The shear modulus of crystals of three elements and the selection of a candidate

Among 14 crystals of three elements, the aim is to find one with a shear modulus of 25.91 GPa, within 3.00 GPa, calculating one candidate at a time with SevenNet-0 in SevenNet 0.13.0. Listed in the following table is the mean nearest-neighbour distance of each candidate, as obtained in earlier calculations.

```
candidate,mean nearest-neighbour distance (Å)
Si5Sn2Pb (P-42m),2.499
In3Sb2P (Imm2),2.690
CdSiP2 (I-42d),2.348
GePb3S4 (P4/mmm),2.868
NbBiO4 (Cmmm),2.072
ErHgSn (half-Heusler),2.980
Ta4CN (P31m),2.174
MnHI (P6_3/mmc),2.171
LiNi6P4 (P-6m2),2.293
ZrWC2 (P-6m2),2.254
ZrTiC2 (P4/mmm),2.272
NiAgIr2 (P4mm),2.644
YAgF4 (R-3m),2.307
WTeO6 (R32),1.931
```

The choice of the next candidate draws on earlier results for crystals of three elements: there, a larger mean nearest-neighbour distance mostly accompanies a lower shear modulus.

1. First, NiAgIr2 is calculated, giving a shear modulus of 60.98 GPa.
2. Too high a result points to a larger mean nearest-neighbour distance, and GePb3S4, at 2.868 Å, is calculated next, yielding 26.33 GPa.

With this result inside the tolerance, the search among crystals ends after two runs.